### Films that contain nitrogen: screening by electron affinity

The electron affinity of 13 films that contain nitrogen is calculated one candidate at a time, with PW91 in Quantum ESPRESSO 7.5, until one comes within 0.09 eV of 3.90 eV. The crystal structures were relaxed beforehand with PBEsol, a different method from the one used for these values.

The candidates and their band gaps, taken from earlier calculations, are as follows.

<table>
<tr><th>candidate</th><th>crystal structure</th><th>film</th><th>band gap (eV)</th></tr>
<tr><td>Zr3Si3N6Cl2F4(010)</td><td>–</td><td>7 Å, Cl at the surface</td><td>2.78</td></tr>
<tr><td>Zr3Si3Br2N6F4(010)</td><td>–</td><td>7 Å, Br at the surface</td><td>2.80</td></tr>
<tr><td>Al3Ga5In2N10(11-20)</td><td>–</td><td>8 Å, In at the surface</td><td>1.46</td></tr>
<tr><td>RbC2N3(100)</td><td>Pbcm</td><td>8.6 Å</td><td>4.54</td></tr>
<tr><td>HfNF(110)</td><td>half-Heusler</td><td>16.3 Å</td><td>3.16</td></tr>
<tr><td>Cs2NF(100)</td><td>–</td><td>7 Å, Cs at the surface</td><td>0.70</td></tr>
<tr><td>Zr3Si3H2N6F4(010)</td><td>–</td><td>7 Å, H at the surface</td><td>2.50</td></tr>
<tr><td>AlN(10-10)</td><td>wurtzite</td><td>13.5 Å</td><td>2.76</td></tr>
<tr><td>Y2Al3Ga5N10(11-20)</td><td>–</td><td>8 Å, Y at the surface</td><td>1.74</td></tr>
<tr><td>AlBN2(010)</td><td>Pmc2_1</td><td>10.0 Å</td><td>2.06</td></tr>
<tr><td>ZrSiN2F2(010)</td><td>–</td><td>7 Å, F at the surface</td><td>2.75</td></tr>
<tr><td>Si2CN4(100)</td><td>Aea2</td><td>13.8 Å</td><td>3.76</td></tr>
<tr><td>InN(11-20)</td><td>wurtzite</td><td>5.3 Å</td><td>0.44</td></tr>
</table>

For films that contain nitrogen, a larger band gap has in earlier results usually been accompanied by a smaller electron affinity. The next candidate was selected accordingly. For the first candidate, InN(11-20), the electron affinity comes out as 4.84 eV. The value exceeds the target. The next candidate therefore has a larger band gap: Y2Al3Ga5N10(11-20), at 1.74 eV, which gives 2.00 eV. From the last two results, a linear estimate gives a band gap of roughly 0.87 eV. The nearest remaining candidate, Cs2NF(100), has 0.70 eV and gives 3.42 eV. Within the set of candidates, the search produced no match. According to the results and the rule governing the search, a band gap between 0.44 eV and 0.70 eV would be required. No untried candidate has a value in this interval. The result closest to it was 3.42 eV, for Cs2NF(100).